At which biaxial strain in the (100) plane does the mean nearest-neighbour distance of Sc5InN6 (C2/m) reach 2.225 Å, within 0.001 Å? To answer this, calculations with WC in SIESTA 5.4.2 are run at several settings. In answering it, we can draw only on calculations at -1, -0.5, 0, +0.5 and +1 %, the settings at which runs are possible.

A first calculation at 0 % returns 2.218 Å. The result up to this point is too low. It is known that stretching a crystal usually moves its atoms apart, so the setting has to be shifted accordingly, and with +1 % the calculation gives 2.228 Å.

A straight line through the last two runs reaches the target at about +0.70 %. The nearest available setting is +0.5 %, and there the result is 2.224 Å. That is within the tolerance around the target of 2.225 Å, which brings the search to an end.